# Search over biaxial strain in its plane for a target minimum direct gap of GeSnTe2 (single layer)

The question here is at which biaxial strain in its plane the minimum direct gap of GeSnTe2 (single layer) comes within 0.01 eV of 1.03 eV. I answered it with revPBE calculations in PySCF. The crystal structures come from an earlier relaxation with PBEsol. My runs can be set up at 0, +1, +2 and +4 % and nowhere else.

My first run was at +1 %, and the result is 0.84 eV. Since the result is too low and one run cannot show the direction, I ran a second calculation at 0 %. The result is 0.77 eV. Drawing a straight line through the last two points puts the target at about +3.7 %. At +4 %, the closest available setting, the result is 1.03 eV. This is within the tolerance, so I ended the search here.